The share of Mg replaced by Zn at which NaMgAs (P4/nmm) reaches a given density

Let us ask at what share of Mg replaced by Zn the density of NaMgAs (P4/nmm) equals 3.8 g/cm³, allowing a tolerance of 0.1 g/cm³. The answer comes from calculations with PET-OMAD-S, made in UPET 0.3.1. Calculations are available only at the following settings: 0, 25, 50, 75 and 100 %.

Starting at 25 %, we find 3.3 g/cm³. That lies below the target, but from one point we cannot yet tell the direction. A second run at 50 % gives 3.7 g/cm³. This is close enough to the target, and no further run is needed.